### Finding a crystal with a required minimum direct gap among crystals of space group Cm

We wish to identify which of 10 crystals of space group Cm comes within 0.1 eV of a minimum direct gap of 3.1 eV. Each candidate is calculated separately in SIESTA with PBEsol+D3(BJ). These calculations start from crystal structures that had been relaxed with PBEsol.

We already know the mean atomic mass of all candidates. It is listed below.

```
candidate     mean atomic mass (u)
Al2GaInO6                     33.5
Cs6ZnSnS6                     83.9
AlGaO3                        28.9
InAlN2                        42.5
LiLu4CuAg2S8                  77.7
Mg2Zn3O5                      32.5
Al5InN6                       27.8
Ga4SbAs2P3                    64.3
ZnCd3Se4                      89.8
Mg2Al3InO8                    26.6
```

To choose among the candidates, we can draw on earlier results for crystals of space group Cm. In these, crystals with a higher mean atomic mass mostly have a smaller minimum direct gap.

The first candidate is Mg2Zn3O5, with a calculated minimum direct gap of 1.6 eV. The result lies below the target. We therefore turn to Mg2Al3InO8, which has a lower mean atomic mass of 26.6 u, and obtain 3.1 eV. This is the crystal we were looking for, and the search ends here after two runs.